# Finding the strain along [100] under uniaxial stress that gives SiGeO4 (Cmmm) a chosen minimum direct gap

The question here is at which strain along [100] under uniaxial stress the minimum direct gap of SiGeO4 (Cmmm) reaches 5.43 eV, within 0.01 eV. I answered it with G0W0@PBE calculations in VASP. A relaxation with PBEsol was done first. The calculations here use the resulting structures. The set of possible settings is -1.5, -0.75, 0, +0.75 and +1.5 %, and no others can be run.

The first run, at -1.5 %, gives 5.65 eV.
A value above the target at the end of the range leaves only one direction open. The run with 0 % comes next and gives 5.54 eV.
A straight line through the last two runs reaches the target at about +1.50 %. The nearest available setting is +1.5 %. It gives 5.43 eV.
The target of 5.43 eV is met within the tolerance. The search took three runs.